### Lattice parameter c of SiGe5 (P3m1) as a function of pressure

Calculations with PET-OMat-S in UPET are used to find the pressure at which SiGe5 (P3m1) has a lattice parameter c of 9.8098 Å, within 0.0040 Å. No settings other than 0, 0.5, 1 and 1.5 GPa can be used for runs.

The initial calculation is performed at 0.5 GPa and yields 9.8576 Å.
Because pressure usually shortens the lattice parameters, and the value so far is too high, the search was moved to 1 GPa. A value of 9.8318 Å was found.
From a straight line through the two most recent results, the target is expected near 1.43 GPa. At 1.5 GPa, the closest available setting, 9.8071 Å is obtained.
This lies within the tolerance of the target, and the search is stopped here.